Screening crystals that contain gold for a chosen longitudinal speed of sound

Which of 10 crystals that contain gold has a longitudinal speed of sound of 3.21 km/s, within 0.05 km/s? To answer this, we calculate the longitudinal speed of sound of one candidate after another with LDA in SIESTA 5.4.2. The table below lists the volume per atom of the candidates, as obtained in earlier calculations.

| candidate | structure | volume per atom (Å³) |
|---|---|---|
| AuSn | NiAs type | 22.2 |
| LiAuS2 | Pnnm | 18.0 |
| Au2Pb | cubic Laves | 20.4 |
| GaAuTe2 | I-42d | 29.2 |
| Al2Au | antifluorite | 17.7 |
| NaAuSe | P6_3/mmc | 21.5 |
| InAuO2 | R-3m | 14.3 |
| Au3Sn | Cu3Au type | 18.2 |
| AlGaAu | half-Heusler | 18.0 |
| GaAu3 | Cu3Au type | 16.5 |

Since earlier results for crystals that contain gold show that a larger volume per atom mostly accompanies a lower longitudinal speed of sound, we let the volume per atom guide the choice.

For LiAuS2, the first candidate, the longitudinal speed of sound is found to be 3.42 km/s. As the result is too high, we proceed to Au2Pb, whose volume per atom of 20.4 Å³ is larger. The calculation gives 3.24 km/s. The value is within the tolerance of the target, and this crystal is the one sought.